This section searches for the biaxial strain in the (001) plane that brings the minimum direct gap of SrSe (rock salt) to 2.66 eV, within 0.01 eV. All runs use optB88-vdW in VASP 6.6.1. Our runs are limited to the settings -3.6, -2.4, -1.2 and 0 %.

The first run, at 0 %, gives 2.79 eV. I start at one end of the range, and the result is too high. This leaves settings on one side only. With -2.4 %, the value becomes 2.66 eV. The search stops here, with two runs in total, because this value matches 2.66 eV closely enough.